The aim is to find the biaxial strain in the (110) plane at which YSc2InN4 (I-4m2) has a mean nearest-neighbour distance of 2.2987 Å, to within 0.0030 Å. Each trial setting is calculated with PET-OMat-S using UPET 0.3.1. Runs are available at -1.2, 0, +1.2 and +2.4 % and at no other settings.

The search opens with a run at 0 %, which gives 2.2618 Å.

The value obtained so far is too low. Since stretching a crystal usually moves its atoms apart, the next run uses +1.2 %, which gives 2.2806 Å.

Drawing a straight line through the last two points puts the target near +2.4 %. We run the closest available setting, +2.4 %, and obtain 2.3000 Å.

That is within the tolerance, and the search stops here, after three runs in total.

Each of the runs above appears in the table below, in the order it was made.

```
strain (%)  mean nearest-neighbour distance (Å)
0                                        2.2618
1.2                                      2.2806
2.4                                      2.3000
```